Finding the biaxial strain in the (0001) plane at which Ge3N4 (P6_3/m) reaches a wanted band gap

This search targets a band gap of 1.91 eV (within 0.01 eV) for Ge3N4 (P6_3/m), varying the biaxial strain in the (0001) plane. All runs use revTPSS in VASP 6.6.1. Structural relaxation was done separately, with PBE. Runs can be performed at -1.5, -1, -0.5 and 0 %, but not at any intermediate setting.

A first run at 0 % gives 1.82 eV.

A value that is too low at an end setting leaves only one direction open. Moving that way, we try -0.5 % next and find 1.92 eV.

This is within the tolerance, so the search ends here after two runs.

Interpolated between the runs, 1.91 eV is reached at roughly -0.450 %.